The Drude plasma energy of TiAl3 (I4/mmm) as a function of biaxial strain in the (001) plane: locating a target value

At what biaxial strain in the (001) plane does the Drude plasma energy of TiAl3 (I4/mmm) reach 4.12 eV, to within 0.01 eV? We answer this with PBEsol calculations in VASP 6.6.1. Calculations are available only at -0.75, 0, +0.75 and +1.5 %, so the answer has to be one of these settings.

We begin at +0.75 % and obtain 4.19 eV.

Too high so far. Since one run alone does not show which way to go, a second one follows at +1.5 %, yielding 4.12 eV. This is within the tolerance, so the search ends here.